### A worked example: pressure and the band gap of H2C5S2N2 (P2_1/c)

Our question: at what pressure does the band gap of H2C5S2N2 (P2_1/c) reach 1.53 eV, within 0.02 eV? We answer it with r2SCAN+D3(BJ) calculations in the unnamed code. The answer must come from the settings we can actually run. Those are 0, 2, 4 and 6 GPa, and only those.

Our starting point is 4 GPa. There the value is 1.40 eV. The result lies below the target. One run gives no direction, so we test 2 GPa. That gives 1.52 eV. The result lies within the tolerance. The search is over after two runs.